Matching a target minimum direct gap across crystals of three elements

Among 10 crystals of three elements, we look for one with a minimum direct gap of 0.468 eV within 0.060 eV. PBEsol calculations in FLEUR handle one candidate after the other. The calculations start from structures already relaxed with r2SCAN. We already know the mean atomic mass of every candidate, as the following table shows.

```
candidate         structure  mean atomic mass (u)
CaCd2P2               P-3m1                  65.4
BiSbSe3                 R3m                 113.5
SrZrN2                 R-3m                  51.7
CsGeBr3    cubic perovskite                  89.1
ZrAlAu         half-Heusler                 105.1
YAlO3      cubic perovskite                  32.8
Al2TeSe4               I4/m                  71.1
ScNiSb         half-Heusler                  75.1
SrPbTe2                R-3m                 137.5
MgHgTe2                P3m1                 120.0
```

This trend holds for crystals of three elements in earlier results: as the mean atomic mass gets higher, the minimum direct gap mostly gets smaller. It guides which candidate comes next.

We start with ScNiSb, whose minimum direct gap comes out as 1.227 eV.

Since the value is too high, we move to a higher mean atomic mass and calculate ZrAlAu (105.1 u), which yields 0.464 eV.

The result falls within the tolerance of the target, so this crystal is the one sought, found after two runs.